Finding the biaxial strain in the (0001) plane that gives Zr4Ti2NbN7 (R-3m) the wanted in-plane stress

Using MACE-MPA-0 in MACE 0.3.16, we look for the biaxial strain in the (0001) plane at which Zr4Ti2NbN7 (R-3m) reaches an in-plane stress of -1.85 GPa, allowing 0.40 GPa either way. Only a fixed set of settings is available for runs, namely -1, -0.5, +0.5 and +1 %.

We start at +0.5 % and get 1.92 GPa. We know that more stretching needs more tensile stress. With the current value too high, that points toward -1 %, which comes out at -3.90 GPa. A linear estimate from the last two runs gives about -0.47 %. The nearest setting we can use is -0.5 %, and it gives -1.93 GPa. This falls inside the tolerance, so the search is finished.